### Tuning the electron affinity of GeS (Pnma) by number of layers

This section determines the number of layers at which the electron affinity of GeS (Pnma) reaches 3.640 eV, within 0.010 eV, using rVV10 calculations in the unnamed plane-wave code. Calculations are available only at the settings 1, 2, 3 and 4 layers.

Starting at 3 layers, the calculation returns 3.611 eV.

To learn which way to move from a value below the target, a second calculation is carried out at 4 layers. It gives 3.647 eV. The target of 3.640 eV is thereby met within the tolerance, and the search ends after two runs.